# Ga2B3P5 (Imm2): transverse strain as controlled by strain along [001] under uniaxial stress

The question addressed here is what strain along [001] under uniaxial stress gives Ga2B3P5 (Imm2) a transverse strain of 0.7 %, to within 0.1 %. Each step is a calculation with PET-OMAD-S+D3(BJ), carried out in UPET. The available settings are limited to -2.4, -1.2, +1.2 and +2.4 %.

The search begins at +2.4 %, which yields -0.6 %.

The value so far is too low. Since a crystal that is stretched in one direction usually shrinks across it, the next run used +1.2 %, which gave -0.3 %.

The last two runs, joined by a straight line, point to about -2.8 %. Taking the nearest available setting, -2.4 %, gives 0.7 %.

This meets the target within the tolerance, and the search finished after three runs.